Which of 14 films that contain boron comes to a net spin moment per atom of 0.687 μB, within 0.040 μB, was determined through successive PBEsol calculations in Quantum ESPRESSO, one candidate per run. The candidates and their density of states near the Fermi level, as known from earlier calculations, are set out below.

```
candidate,crystal structure,film,DOS within 0.2 eV of the Fermi level (states/eV per atom)
MnCoB2(100),Pmn2_1,4.5 Å,0.55
Fe2B(101),I4/mcm,8.0 Å,0.79
Mn2AlB2(100),Cmmm,8.6 Å,0.62
Fe3NiB2(110),Fmm2,5.4 Å,0.72
Mn2Fe3Ni5B10(010),–,"7 Å, Mn at the surface",0.55
FeB(001),Cmcm,8.9 Å,0.78
AlCo3B2(010),–,"11 Å, Al at the surface",0.66
Al2Fe5B3(001),–,"7 Å, Al at the surface",0.66
Fe3Co2Ni5B10(010),–,"7 Å, Co at the surface",0.56
FeCoB2(100),Pmn2_1,9.0 Å,0.59
FeNiB2(110),Amm2,5.2 Å,0.59
Fe3Ni5Pd2B10(010),–,"7 Å, Pd at the surface",0.44
MnFeB2(010),Pmc2_1,8.1 Å,0.60
Co2B(101),I4/mcm,6.4 Å,1.22
```

In earlier results for films that contain boron, the density of states near the Fermi level and the net spin moment per atom mostly rise together, and this relation guided which candidate came next.

1. A calculation for Fe3Co2Ni5B10(010), the first candidate, yields 0.164 μB.
2. Since the value falls short of the target, the next candidate is Fe2B(101), whose density of states near the Fermi level is higher at 0.79 states/eV per atom. Its result is 1.316 μB.
3. Since the value exceeds the target, the next candidate is FeNiB2(110), whose density of states near the Fermi level is lower at 0.59 states/eV per atom. Its result is 0.170 μB.
4. Too low a value calls for a higher density of states near the Fermi level, so FeB(001), with 0.78 states/eV per atom, follows and gives 0.676 μB.

Its result meets the target of 0.687 μB within the tolerance, which identifies it as the crystal sought.